The question addressed is which thickness of a hydrogen-capped film with (110) faces brings the band gap of SiGe (zinc blende) to 1.23 eV, within 0.03 eV. Answers are obtained from r2SCAN calculations carried out in VASP. Within this study, a crystal can be evaluated at 5.9, 7.9, 9.8 and 11.8 Å only.

The first run, at 5.9 Å, gives 1.78 eV.
The first run lay at the limit of the available settings, and its value is too high. Of the settings left, 7.9 Å is taken next. The result is 1.48 eV.
Although the change was in the right direction, the target was not reached. Continuing to 9.8 Å yields 1.31 eV.
The direction of the last step was correct, but its size was insufficient. At 11.8 Å, further along, the result is 1.22 eV.
This value satisfies the tolerance, and the search therefore ends.

All runs of this study are tabulated below in the order of their execution.

```
thickness (Å)  band gap (eV)
5.9                     1.78
7.9                     1.48
9.8                     1.31
11.8                    1.22
```